Our goal: tune the biaxial strain in the (0001) plane until the strain normal to the plane of TiTa2Nb3N6 (P3m1) comes to -0.55 %, to within 0.06 %. Each run is a PBEsol calculation done in VASP. Keep in mind that runs are possible only at -1.6, -0.8, +0.8 and +1.6 %, and at no other setting.

We begin at +0.8 %, which gives -0.27 %. Here the physics tells us where to go: a crystal that is stretched in a plane usually gets thinner across it. Our value is too high, so we step to +1.6 % and get -0.52 %. That is within the tolerance, and the search stops after two runs.